This entry records a search for the biaxial strain in the (10-10) plane at which SiBPN4 (R3) attains a minimum optical phonon frequency of 252.82 cm⁻¹ to within 3.00 cm⁻¹, using r2SCAN in the unnamed plane-wave code. Calculations for this entry are available only at 0, +1.5, +3 and +4.5 %.

The search begins at 0 %, where the result is 199.22 cm⁻¹. The opening run sat at the end of the available range and fell short of the target. Only one direction is left to try, so +1.5 % follows, with a result of 220.76 cm⁻¹.

Still short of the target after a step in the right direction, the next run goes on to +3 % and gives 238.29 cm⁻¹. Taking a straight line through the previous two runs, the target falls at about +4.2 %, and the closest setting that can be used, +4.5 %, produces 252.54 cm⁻¹. The value is close enough to the target of 252.82 cm⁻¹, which ends the search after four runs.